The aim was to find the pressure at which the mean nearest-neighbour distance of CuH4Cl2O2 (Pmna) came to 1.317 Å, within 0.002 Å. The runs used rev-vdW-DF2 in VASP 6.6.1. Only a fixed set of settings was available for the simulations: 0, 2.5, 5 and 7.5 GPa.

At 0 GPa, the starting point, the result was 1.348 Å. The value so far was too high. Since pressure usually brings the atoms closer together, the next run used 5 GPa, which gave 1.322 Å. That step went the right way but not far enough, so the next run was at 7.5 GPa, further on. It gave 1.314 Å. The target of 1.317 Å lay between the results for 5 GPa and 7.5 GPa, two neighbouring settings, but neither came within the tolerance. The closer of the two was 7.5 GPa, at 1.314 Å. A straight line between the two results reached the target at about 6.6 GPa.

The table below lists every run described above, in the order in which it was made.

```
pressure (GPa)  mean nearest-neighbour distance (Å)
0                                             1.348
5                                             1.322
7.5                                           1.314
```